The biaxial strain in the (001) plane at which the volume per atom of Ti4CoNi3Si4 (Pm) reaches 12.851 Å³ within 0.030 Å³ is sought. It is determined by PBE calculations with VASP. Calculations can be carried out only at -2, -1, 0, +1 and +2 %.

A first run is made at 0 %, giving 13.167 Å³. It is known that stretching a crystal usually gives it more volume. With the current value too high, -2 % was therefore chosen next, and 12.844 Å³ was obtained. Since the target is reached within the tolerance, the search is complete.